The extinction coefficient at 193 nm of Mg2PN3 (Cmc2_1) as a function of strain along [001] under uniaxial stress

Using N12 in VASP, we search for the strain along [001] under uniaxial stress that gives Mg2PN3 (Cmc2_1) an extinction coefficient at 193 nm of 0.98, within 0.01. Only the settings -0.75, 0, +0.75 and +1.5 % were available for the calculations.

We start at 0 %, which gives 0.90. This is too low, but a single point does not show the direction, so we make a second run at −0.75 %. The result is 0.86. A straight line through the last two runs reaches the target at about +1.50 %. The nearest available setting is +1.5 %, which gives 0.98. The result is within the tolerance, so the search is complete after three runs in total.